For KAlAgF5 (Pmmm), I want to know at which shear strain between [001] and [100] the mean nearest-neighbour distance equals 2.0211 Å to within 0.0004 Å. I run UPET with PET-OMAD-S+D3(BJ) at a series of settings to find out. I can only run calculations at the following settings: 0, +1.12, +2.25 and +3.38 %.

At +3.38 % I get 2.0159 Å. First run: extreme setting, value too low. Remaining settings lie on one side. Run at +2.25 % gives 2.0186 Å. The linear estimate from the last two runs is about +1.2 %. At +1.12 %, the nearest setting I can use, the result is 2.0213 Å. This is within the tolerance, so I stopped the search after three runs.